### Reaching a chosen volume per atom in Hf2Ge (I4/mcm) by adjusting pressure

Calculations with PBEsol in the unnamed code are used to determine the pressure at which the volume per atom of Hf2Ge (I4/mcm) comes to 17.7 Å³, within a tolerance of 0.1 Å³. For this question we are restricted to runs at 0, 3, 6 and 9 GPa.

The search opens with a run at 6 GPa, and the result is 18.1 Å³. The result up to this point is too high. It is known that pressure lowers the volume per atom, so the setting has to be shifted accordingly, and with 9 GPa the calculation gives 17.7 Å³. The result is close enough to the target value of 17.7 Å³ to fall within the tolerance, and the search is complete after two runs.